## Finding a wanted ionisation energy among films with (11-20) faces

In this section I look among 11 films with (11-20) faces for one whose ionisation energy is 5.253 eV, to within 0.060 eV. Each candidate was calculated in turn with PBE, using VASP 6.6.1.

The following table summarises the band gap of each candidate, taken from calculations carried out earlier.

```
candidate,crystal structure,film,band gap (eV)
La2ScFeO6(11-20),P-6m2,7.6 Å,0.24
HfAlN2F(11-20),P-6m2,11.6 Å,0.58
MgZn2O3(11-20),P3m1,8.2 Å,1.65
Al4Sb2AsP(11-20),R3m,4.2 Å,1.73
GaInSb2(11-20),P3m1,9.1 Å,0.93
La2Se2S(11-20),P-6m2,4.6 Å,1.16
AlN(11-20),wurtzite,4.7 Å,2.03
ZnCd2S3(11-20),P3m1,6.1 Å,1.92
Al4InSb5(11-20),R3m,4.5 Å,1.38
In2SbP(11-20),P3m1,4.4 Å,1.64
Li5Ga5Te8Se2(11-20),–,"11 Å, Se at the surface",0.73
```

In earlier results for films with (11-20) faces, the band gap and the ionisation energy have mostly risen together, a larger band gap going with a higher ionisation energy. I follow this trend in picking the next candidate.

1. The first candidate is MgZn2O3(11-20), with an ionisation energy of 5.618 eV.
2. As the value is too high, I went on to Al4InSb5(11-20), whose band gap of 1.38 eV is smaller. The calculation gives 5.063 eV.
3. From the last two results, a linear estimate gives a band gap of about 1.47 eV for the target. The candidate left with the closest band gap is In2SbP(11-20) (1.64 eV), and it gives 5.223 eV.

I stop here, since this crystal meets the target of 5.253 eV.